## Finding a crystal with a given shear modulus among crystals that contain molybdenum

The aim was to find, among 13 crystals that contain molybdenum, a crystal with a shear modulus of 22.24 GPa within 0.40 GPa. Calculations used SevenNet-0+D3(BJ) in SevenNet 0.13.0, one candidate after another. For each candidate, the formation energy is known from earlier calculations, as shown in the following table.

| candidate | formation energy (eV/atom) |
|---|---|
| Mo2TeSeS2 (Pm) | -0.770 |
| MoTeSe (P-6m2) | -0.517 |
| W2MoSe3S3 (Cm) | -0.846 |
| WMoTe2Se2 (P-6m2) | -0.426 |
| WMo3Se2S6 (Imm2) | -0.948 |
| WMoTe4 (Cm) | -0.251 |
| CrMoS4 (P-6m2) | -0.879 |
| WMo3S8 (Pmm2) | -1.034 |
| Mo2TeSe3 (P-3m1) | -0.622 |
| Mo2TeS3 (Imm2) | -0.842 |
| WMoSe2S2 (P-6m2) | -0.838 |
| Mo4Te3Se5 (Pm) | -0.583 |
| Mo4TeSe7 (Pm) | -0.690 |

For crystals that contain molybdenum, earlier results show that the shear modulus is mostly lower where the formation energy is higher. The search made use of this.

1. MoTeSe was calculated first. It gives 17.97 GPa.
2. The result falls short of the target. Mo4TeSe7, with its lower formation energy of -0.690 eV/atom, gives 16.77 GPa.
3. With Mo4TeSe7, the value moved away from the target. The formation energy is therefore not all that matters, and we continued the search. To raise the result, we chose WMo3Se2S6, whose formation energy is lower (-0.948 eV/atom). This gives 26.73 GPa.
4. The linear estimate for the formation energy is -0.832 eV/atom. Among those left, WMoSe2S2 is closest, at -0.838 eV/atom. Its value is 22.35 GPa.

It is therefore the crystal we were looking for. The search took four runs.